## Share of Co replaced by Rh needed for a given density of states near the Fermi level in Co2Ru (CdI2 type)

Co2Ru (CdI2 type): the share of Co replaced by Rh that gives a density of states near the Fermi level of 1.28 states/eV per atom within 0.02 states/eV per atom is sought. Each run uses PBEsol in VASP. The grid of settings is fixed at 0, 25, 50, 75 and 100 %, so every run has to use one of these.

First run at 75 % gives 1.18 states/eV per atom. The value is below target. To find the direction, a second run at 100 % gives 1.08 states/eV per atom. Straight-line estimate: 50 %. Next run at 50 %, the nearest available, returns 1.29 states/eV per atom. That meets the target of 1.28 states/eV per atom within tolerance. Search closed after three runs.

Runs so far, in the order they were carried out:

| share replaced (%) | DOS within 0.4 eV of the Fermi level (states/eV per atom) |
|---|---|
| 75 | 1.18 |
| 100 | 1.08 |
| 50 | 1.29 |